# Matching the band gap of ZrHfSn4S12 (single layer) to a goal through the strain along a shortest lattice vector under uniaxial stress

At what strain along a shortest lattice vector under uniaxial stress does the band gap of ZrHfSn4S12 (single layer) come to 2.61 eV, within 0.01 eV? Calculations with PBE0@PBE in GPAW 26.7.0 answer this. Before these calculations, all structures were relaxed with PBE. The available settings are limited to 0, +1, +2 and +4 %.

Our first try is at +4 %, which gives 2.86 eV.

The value from the first run, made at one end of the range of settings, is too high. The remaining candidates all lie on one side of it. Taking +2 % next, we get 2.76 eV.

A straight line through the last two runs reaches the target at about −1.0 %. The nearest setting available is 0 %, which gives 2.61 eV.

This lies within the tolerance around the target of 2.61 eV, and the search stops after three runs.